On the dependence of the band gap of HfSn3F10 (Pmmm) on pressure

This section determines the pressure at which HfSn3F10 (Pmmm) attains a band gap of 2.113 eV, within 0.007 eV, using PBE calculations carried out in GPAW 26.7.0 with local orbitals. Calculations are available at 0, 3, 6, 9 and 12 GPa and at no other settings.

Starting at 0 GPa gives a value of 2.217 eV. The first run was placed at one end of the range of settings, and its result came out too high. Only settings on one side are left to try, so the search moves to 3 GPa, which gives 2.177 eV.

A straight line through the last two runs reaches the target at about 7.8 GPa. The nearest available setting is 9 GPa, which gives 2.110 eV. With this result inside the tolerance, the search stops here, having taken three runs.